This search covered 14 crystals of three elements and sought a density of 4.316 g/cm³, within 0.200 g/cm³. Each candidate was calculated individually with optPBE-vdW using VASP 6.6.1. Each candidate is listed below together with its known mean atomic mass.

```
candidate         structure  mean atomic mass (u)
Pb3Te2Se              P-3m1                159.30
CuInS2                I-42d                 60.62
ZnSnAs2               I-42d                 83.48
Sn3SeS5                  R3                 66.16
HfTaN2             P6_3/mmc                 96.86
Sc2TeSe2                R3m                 75.09
CdCN2                  R-3m                 38.11
SrSiO3     cubic perovskite                 32.74
AlSiTe                 R-3m                 60.89
LuCuO2                 R-3m                 67.63
Ga2TeSe2                R3m                 85.00
CrCu2S4               P-42m                 43.90
Al2BAs3                Imm2                 48.26
Sb2TeSe2                R3m                105.81
```

Previous results on crystals of three elements showed the mean atomic mass and the density mostly rising together, those with a higher mean atomic mass having a higher density. This guided the search.

1. We began with Al2BAs3, which gave 3.942 g/cm³.
2. Since the value fell short of the target, the next candidate was chosen with a higher mean atomic mass. The calculation for AlSiTe (60.89 u) yielded 3.584 g/cm³.
3. The calculation for AlSiTe departed from the rule of thumb and moved the result away from the target, showing that more than the mean atomic mass mattered. We continued the search. Since the value fell short of the target, the next candidate was chosen with a higher mean atomic mass. The calculation for LuCuO2 (67.63 u) yielded 7.475 g/cm³.
4. This result was too high, so a crystal with a lower mean atomic mass was taken next: Sn3SeS5, with 66.16 u, gave 4.420 g/cm³.

The search among crystals ended here, as this candidate matched the target within the tolerance.